# Choosing the biaxial strain in the (0001) plane that gives TiCrC2 (R-3m) its target density of states near the Fermi level

Which biaxial strain in the (0001) plane gives TiCrC2 (R-3m) a density of states near the Fermi level of 0.46 states/eV per atom, within 0.01 states/eV per atom? Runs with PBE in CP2K settle this. All structures were first relaxed using PBEsol. The runs are restricted to -1.6, -0.8, 0 and +0.8 %, and no other settings are available.

The first run, at 0 %, gives 0.49 states/eV per atom. Since the result exceeds the target and one run gives no direction, we next try -0.8 % and obtain 0.46 states/eV per atom. The result agrees with the target of 0.46 states/eV per atom within the tolerance, so no further runs are needed.